Search over pressure for a target mean nearest-neighbour distance of Ga2SbN (P3m1)

For Ga2SbN (P3m1), the question was at which pressure its mean nearest-neighbour distance would equal 2.1223 Å, within 0.0060 Å. It was answered with LDA calculations run in CP2K. Runs were possible only at 0, 5, 10 and 15 GPa.

The search began at 0 GPa, which gave 2.1365 Å.

The last value was too high. The next setting, 5 GPa, was taken from the side indicated by the fact that pressure usually brings the atoms closer together, and the run gave 2.1063 Å.

The search ended without a match. Settings 0 GPa and 5 GPa are neighbours, and their results bracketed 2.1223 Å, yet both fell outside the tolerance. 0 GPa came closest at 2.1365 Å, and linear interpolation placed the target near 2.4 GPa.